**Band gap among crystals that contain tin**

Question: which of 11 crystals that contain tin has a band gap of 0.998 eV, within 0.050 eV? The band gap is calculated with SCAN in GPAW, one candidate at a time. Before these calculations, the structures were relaxed with HSE06. The table gives the mean atomic mass, known for all candidates.

| candidate | mean atomic mass (u) |
|---|---|
| ZnIn2SnP4 (Amm2) | 67.2 |
| SnS2 (Fd-3m) | 60.9 |
| Na4TiZn2SnSe6S2 (Cm) | 58.0 |
| SnSiO4 (P6_3) | 35.1 |
| ZnIn2SnP4 (I-42m) | 67.2 |
| Na2ZnSnSe3S (Cm) | 62.4 |
| SnSe2 (Fd-3m) | 92.2 |
| Li2SnTe3 (Imm2) | 85.9 |
| BaSnO3 (cubic perovskite) | 60.8 |
| Sn4Se5S3 (Cm) | 80.5 |
| Li2SnTe3 (Cm) | 85.9 |

For crystals that contain tin, a higher mean atomic mass mostly goes with a smaller band gap. We use this to pick the next candidate. The search begins with BaSnO3, whose band gap is 1.593 eV. Too high. Next comes a crystal with a higher mean atomic mass, ZnIn2SnP4 (I-42m) (67.2 u). Result: 1.003 eV. The tolerance is met, so this is the crystal we wanted.